**Adjusting the strain along [0001] under uniaxial stress to set the mean nearest-neighbour distance of TiRuO3 (R3c)**

For TiRuO3 (R3c), we searched for the strain along [0001] under uniaxial stress yielding a mean nearest-neighbour distance of 1.9693 Å within 0.0005 Å, with each run calculated at the PBEsol level in Quantum ESPRESSO. Runs can be carried out only at -1, 0, +1 and +2 %, with no intermediate settings.

The search starts at 0 % with a result of 1.9660 Å. It is known that stretching a crystal usually moves its atoms apart. As the value reached so far is too low, the search moves to the side this points to, where +1 % gives 1.9691 Å. Since this is within the tolerance, the search is complete after two runs.